This entry searches 11 crystals that contain iridium for a formation energy of −1.907 eV/atom, within 0.040 eV/atom. Each candidate is calculated in turn with PBEsol in VASP 6.6.1.

Earlier calculations give the mean nearest-neighbour distance of each candidate. They are listed below.

```
candidate    structure  mean nearest-neighbour distance (Å)
TiNbIr2O8         Imm2                               1.9507
TaCo3Ir3Mo        Amm2                               2.5587
AlCuIr2         P4/mmm                               2.5681
Al5Ni2Cu2Ir         Cm                               2.4436
IrSi              Pnma                               2.4124
Ni2IrRuSi4          Pm                               2.3442
Ni3IrSi4            Cc                               2.2988
AgIr              R-3m                               2.7322
MgTiGaIr         F-43m                               2.6752
Co2PtIrSi4          Pm                               2.3164
PdIr            P4/mmm                               2.7154
```

Earlier results for crystals that contain iridium show that a larger mean nearest-neighbour distance mostly goes with a higher formation energy. This guides the choice of candidates. First candidate: MgTiGaIr, with a formation energy of −0.580 eV/atom. Above the target. The search turns to Ni3IrSi4, whose mean nearest-neighbour distance is 2.2988 Å, a smaller value. Its result is −0.640 eV/atom. This is too high. A crystal with a smaller mean nearest-neighbour distance is next: TiNbIr2O8, with 1.9507 Å. It gives −1.915 eV/atom. The crystal meets the target. No further candidates are needed.